Our goal here is a Fermi velocity of 8.324 ×10⁵ m/s for Li (bcc), within 0.008 ×10⁵ m/s. We vary the biaxial strain in the (111) plane and calculate each setting with PBE in Elk 10.4.9. The structures we start from come out of an earlier relaxation with PBEsol, not with the method used here. We can only run calculations at -2.25, -1.5, -0.75 and 0 %, so those are the settings we have to work with.

We begin with 0 %, which gives 8.398 ×10⁵ m/s. Starting at an end of the range, we get a value that is too high. That leaves one direction to search in. -0.75 % comes next and gives 8.380 ×10⁵ m/s.

We move in the right direction, just not far enough. Next comes -1.5 %, and it gives 8.349 ×10⁵ m/s. The linear estimate from the last two runs puts the target at about -2.10 %. So we go to -2.25 %, the nearest setting we have, which gives 8.307 ×10⁵ m/s. The results for the neighbouring settings -2.25 % and -1.5 % straddle 8.324 ×10⁵ m/s, but neither comes within the tolerance. -2.25 % is the closer of the two and gives 8.307 ×10⁵ m/s. Joining the two results with a straight line, we reach 8.324 ×10⁵ m/s at about -1.95 %.